The question was which of these 8 crystals of space group P-31m reaches a mean nearest-neighbour distance of 2.111 Å, give or take 0.030 Å. I worked through them one by one with vdW-DF-cx in SIESTA. The mean atomic mass is already known for every candidate, and I list it below.

```
candidate    mean atomic mass (u)
InGeTe3                       114
ScVCl6                         39
Zr10AlIn6Sn                    97
InSiTe3                       105
ScVBr6                         72
ScVF6                          26
ScVI6                         107
SrBi2O6                        67
```

I chose with one rule in mind: for crystals of space group P-31m, earlier results show the mean atomic mass and the mean nearest-neighbour distance mostly rise together, so a higher mean atomic mass points to a larger mean nearest-neighbour distance.

1. The first crystal I calculated was Zr10AlIn6Sn, which gave 2.899 Å.
2. That was too high. I tried ScVF6 next, with a mean atomic mass of 26 u, which is lower, and found 1.970 Å.
3. The last two points, on a straight line, suggest a mean atomic mass of about 37 u. Among those left, ScVCl6 is nearest with 39 u. It came out at 2.393 Å.

The search has come up empty. From what I have computed so far, and from the rule that steered the search, the mean atomic mass of the crystal we are after ought to lie between 26 u and 39 u. None of the untried candidates has a value there. For ScVF6 I found 1.970 Å, which is the closest result.